**Finding a crystal with the wanted minimum direct gap among crystals of space group Cm**

Which of 8 crystals of space group Cm has a minimum direct gap of 1.518 eV, within 0.050 eV? We calculate the minimum direct gap one candidate at a time with r2SCAN+D3(BJ) in GPAW. We already have the formation energy for all candidates from earlier calculations. Here they are:

| candidate | formation energy (eV/atom) |
|---|---|
| BiSbTe3 | -0.194 |
| BiSb3Te3S3 | -0.280 |
| TiPt2Se4S2 | -0.735 |
| Mo4SeS7 | -1.032 |
| In3Se2S | -0.698 |
| In6Te2Se3S | -0.597 |
| WMo3Se2S6 | -0.976 |
| GeSnBi4Te8 | -0.218 |

Among crystals of space group Cm, a higher formation energy has mostly gone with a smaller minimum direct gap in earlier results. We use that to guide the choice. First up is TiPt2Se4S2, with a minimum direct gap of 0.742 eV. Below the target. Mo4SeS7 has a lower formation energy, -1.032 eV/atom, and gives 1.520 eV. With that, the crystal we were after is found, after two runs.